At which biaxial strain in the (010) plane would the band gap of Sn2SeS (Pmn2_1) come to 0.49 eV, within 0.03 eV? This was determined by rev-vdW-DF2 calculations in Quantum ESPRESSO. The set of settings at which runs could be made was restricted to -2, -1, 0, +1 and +2 %.

The first run, at 0 %, gave 0.62 eV. Being too high, the first result alone did not indicate which way to move. A second run at -2 % gave 0.29 eV. Following a straight line through the last two points, the target was expected at about -0.8 %. The next run, at -1 %, gave 0.50 eV. This was within the tolerance of the target, and the search ended after three runs.

The table below lists every run described above, in the order in which it was carried out.

| strain (%) | band gap (eV) |
|---|---|
| 0 | 0.62 |
| -2 | 0.29 |
| -1 | 0.50 |